Screening crystals that contain carbon for a specified Young's modulus

A crystal with a Young's modulus of 116 GPa, within 10 GPa, was sought among 14 crystals that contain carbon. The Young's modulus was calculated for one candidate after another with PET-OMAD-S in UPET.

The table below gives the volume per atom for each candidate, as obtained in earlier calculations.

| candidate | volume per atom (Å³) |
|---|---|
| NbInC2 (P6_3mc) | 15.087 |
| GeC (zinc blende) | 11.886 |
| HfV2SiC4 (P3m1) | 11.854 |
| TaSi2Ge2C (Cm) | 16.848 |
| HfTaCN (P4/mmm) | 11.178 |
| Sr2CuCBr (P4/mmm) | 22.247 |
| TiAlC2 (P4/mmm) | 9.828 |
| TaNb4C5 (R-3m) | 11.014 |
| Ge2PbC (P-6m2) | 20.636 |
| Ta3AlC (Pm-3m) | 15.229 |
| Ta2WC3 (C2/m) | 10.710 |
| Ta3Nb2C5 (C2/m) | 10.981 |
| Si5Ge5PbC (Cm) | 20.518 |
| ZrTa3Si4C8 (I-4m2) | 12.420 |

For crystals that contain carbon, a larger volume per atom has been found in earlier results to go mostly with a lower Young's modulus. The choice was guided by this. A value of 55 GPa was obtained for Sr2CuCBr, the first candidate. To bring the result up, Si5Ge5PbC was taken next, as its volume per atom of 20.518 Å³ is smaller. It gave 109 GPa. The tolerance is met, so this is the crystal that was being looked for.